Sought: the strain along [100] under uniaxial stress at which InAg9SnBi (Amm2) has a mean nearest-neighbour distance of 2.9009 Å, within 0.0010 Å. Calculated with PBEsol in GPAW. The available settings are limited to -0.75, 0, +0.75 and +1.5 %.

Starting at −0.75 % gives 2.9080 Å. Run one, at the limit of the range, gave too high a value, which leaves the settings on one side. Of these, 0 % is next and yields 2.9042 Å. The last two runs, joined by a straight line, put the target at about +0.65 %. The run at +0.75 %, nearest available, gives 2.8982 Å. No available setting gives 2.9009 Å within the tolerance. It falls between the results for 0 % and +0.75 %, and the closer of these is +0.75 %, with 2.8982 Å. Linear interpolation suggests about +0.41 %.